Which of 12 crystals of space group I-4 has a formation energy of −0.6462 eV/atom, within 0.1000 eV/atom? To find out, we calculate the formation energy of one candidate after another with MACE-MPA-0+D3(BJ) in MACE.

Previous calculations have established the mean nearest-neighbour distance of each candidate. These values are collected here.

```
candidate,mean nearest-neighbour distance (Å)
ZrHfSiGeO8,1.7973
Cd2SiGeN4,1.8992
Zr2TiSiO8,1.8280
LiIn2CuSe4,2.4701
ZrSiGePbO8,1.8054
Sc2TaNbO8,1.9495
HfGe2SnO8,1.8449
BaSrZrHfO6,2.2153
Hg2GeSnAs4,2.5298
ZnCu2GeTe4,2.5718
Al2CuAgSe4,2.4288
Be2SiGeAs4,2.2751
```

Since earlier results for crystals of space group I-4 show that a larger mean nearest-neighbour distance mostly goes with a higher formation energy, the mean nearest-neighbour distance serves as a guide in this search.

1. We start with HfGe2SnO8, which gives −2.3293 eV/atom.
2. This is too low, so a crystal with a larger mean nearest-neighbour distance is next: BaSrZrHfO6, whose mean nearest-neighbour distance is 2.2153 Å. It gives −3.5457 eV/atom.
3. The result for BaSrZrHfO6 moved away from the target, against the rule of thumb. The mean nearest-neighbour distance is evidently not all that counts, and the search continues. To bring the value up, we go to a larger mean nearest-neighbour distance. The candidate ZnCu2GeTe4, at 2.5718 Å, gives −0.1052 eV/atom.
4. A straight line through the last two results places the target at a mean nearest-neighbour distance of about 2.5157 Å. The closest remaining candidate is Hg2GeSnAs4 (2.5298 Å), which gives 0.0678 eV/atom.
5. For Hg2GeSnAs4 the value moved the wrong way, which shows that the mean nearest-neighbour distance is not the only factor. The search continues from here. Since the value is too high, the next candidate is LiIn2CuSe4, with a smaller mean nearest-neighbour distance of 2.4701 Å. Its result is −0.6485 eV/atom.

This crystal therefore meets the requirement, which completes the search.